For ZrSiC2 (P6_3mc), the aim is a band gap of 1.566 eV, within 0.009 eV, and the biaxial strain in the (0001) plane needed for it is sought through calculations with HSE06 in Quantum ESPRESSO. Structural relaxation preceded these calculations and was done with PBEsol. Runs could be performed at 0, +1, +2 and +3 % and at no other settings.

The search begins at 0 %, which gives 1.502 eV.

With the first run placed at the extreme end of the range and its result too low, the search could only move in one direction. +1 % was therefore tried next, giving 1.565 eV.

That result is within the tolerance, and no further runs were needed.